## Progress on adjusting pressure to bring the minimum direct gap of NaI (rock salt) to a target value

We want to find the pressure at which the minimum direct gap of NaI (rock salt) comes to 4.69 eV, to within 0.02 eV, using r2SCAN calculations in Quantum ESPRESSO. We did not relax the structures with the same method. They had been relaxed with PBEsol before these calculations. The available settings are 0, 0.5, 1, 1.5 and 2 GPa, and any answer must come from this list.

Our first calculation was done at 0 GPa. It gives 4.53 eV.

The first run already used the setting at the end of the range, and its value came out too low. Only settings on one side remain, so the next run used 1 GPa, which gave 4.69 eV.

The value is within the tolerance, and we stopped the search at this point, after two runs in total.